### Searching over share of In replaced by Al for a target band gap in InN (zinc blende)

Using PBE in VASP, I searched for the share of In replaced by Al that brings the band gap of InN (zinc blende) to 2.3 eV, within 0.2 eV. The available settings are 0, 25, 50, 75 and 100 %. No runs are possible between or beyond these values.

I started at 100 %, which gave 3.3 eV. The first run, made at the limit of the available settings, produced a value that was too high. All remaining candidates therefore lay on one side of it, and of these I took 50 %, which gave 1.0 eV. A straight line through the last two runs reaches the target at about 78 %. The nearest setting available is 75 %, and it gave 2.4 eV. Since this lies within the tolerance, no further runs were needed. The search took three runs in total.

I collect all the runs from this section in the following table, in the order in which they were made.

```
share replaced (%)  band gap (eV)
100                           3.3
50                            1.0
75                            2.4
```